**Searching crystals that contain antimony for a given Young's modulus**

Task: search 15 crystals that contain antimony for a Young's modulus of 48.7 GPa within 4.0 GPa, running SevenNet-l3i5 in SevenNet 0.13.0 for one candidate at a time.

From earlier calculations, the candidates have the following values of mean nearest-neighbour distance.

```
candidate      structure  mean nearest-neighbour distance (Å)
CdSiSbAs      I2_12_12_1                                 2.54
Hf6BiSb            P-6m2                                 3.10
Sb4PClO4            C2/m                                 2.28
Rb2LuYMg8Sb8        C2/m                                 2.95
GaIn2Sb3            P3m1                                 2.79
Ga2In2SbN3            P1                                 2.10
InBSb2               R3m                                 2.49
Fe2RuSbO6             R3                                 2.05
Sr2BiSbO6           C2/m                                 2.16
AlSb3As4            Pmm2                                 2.64
Ga3SbAsP            P3m1                                 2.46
GaB2SbP2            P3m1                                 2.11
Al6Sb3AsP2            Cm                                 2.49
Pt4PbBi2Sb          Pmm2                                 2.81
CdPbSb4O12         P-31m                                 2.07
```

For crystals that contain antimony, earlier results show that those with a larger mean nearest-neighbour distance mostly have a lower Young's modulus, so the choice follows mean nearest-neighbour distance.

1. Candidate 1 is CdPbSb4O12, which gives 111.0 GPa.
2. To bring the value down, we choose a larger mean nearest-neighbour distance. AlSb3As4 has 2.64 Å and gives 47.0 GPa.

This is the one looked for. It agrees with 48.7 GPa within the tolerance.